## Selecting one of the crystals that contain lead by its minimum direct gap

Among 13 crystals that contain lead, we look for one with a minimum direct gap of 1.78 eV ± 0.07 eV. Candidates are calculated one by one with HSE06@PBE in GPAW. All structures were taken from an earlier relaxation with rev-vdW-DF2. The mean atomic mass of each candidate is already known:

| candidate | structure | mean atomic mass (u) |
|---|---|---|
| GePbPBr | Pmn2_1 | 97.7 |
| Sr2Pb2SO3 | Fmm2 | 83.7 |
| HgPb2I6 | P3m1 | 152.9 |
| Pb2SeS | R-3m | 131.4 |
| GePbS2 | Pmc2_1 | 86.0 |
| ZnPbS2 | R3m | 84.2 |
| SnPbTeSe | Pmn2_1 | 133.1 |
| Pb4SeS3 | P4/mmm | 125.5 |
| SnPb7Se6S2 | Pm | 131.7 |
| BePbSeS | P3m1 | 81.8 |
| MgCdPb2O4 | P4mm | 76.9 |
| TaAlPb2O6 | P4/mmm | 71.8 |
| SnPb3O4 | Pm | 100.5 |

Earlier calculations on crystals that contain lead show mean atomic masses and minimum direct gaps mostly moving in opposite directions: a higher mean atomic mass tends to come with a smaller minimum direct gap. The search relies on this. The first candidate is MgCdPb2O4, with a minimum direct gap of 2.34 eV. The result lies above the target. A crystal with a higher mean atomic mass comes next, GePbPBr (97.7 u), and gives 1.46 eV. Drawing a straight line through the last two points gives a mean atomic mass of about 90.1 u for the target. GePbS2, with 86.0 u, is the nearest remaining candidate and gives 1.78 eV. This crystal is the one that was looked for, so the search ends after three runs.